Using Quantum ESPRESSO with PBEsol, several runs were made to find the biaxial strain in the (001) plane at which VRuO4 (Cmmm) has a volume per atom of 10.23 Å³, allowing a difference of 0.02 Å³. Calculations can only be carried out at the following settings: -1.5, 0, +1.5 and +3 %.

The value at 0 %, the first setting tried, is 9.89 Å³. At this stage the value is too low. Since stretching a crystal usually gives it more volume, the search moved to +3 %, and the calculation there gave 10.24 Å³. Since this lies within the tolerance, no further runs are needed. Interpolation between the runs gives about +2.91 % as the setting for exactly 10.23 Å³.